For MnO (R-3m), the biaxial strain in the (0001) plane is varied until the band gap is 0.907 eV within 0.008 eV. All runs use PBE in the unnamed plane-wave code. Calculations can be run at -3, -2, -1 and 0 % only.

Starting at -2 % gives 0.929 eV.

Too high, with no direction known from one run. A second run at -3 % yields 0.964 eV.

By a straight line through the last two runs, the target lies near -1.4 %. At -1 %, the nearest available setting, the result is 0.891 eV.

No available setting gives 0.907 eV within the tolerance. It falls between the results for -2 % and -1 %, and the closer of these is -1 %, with 0.891 eV. Linear interpolation suggests about -1.4 %.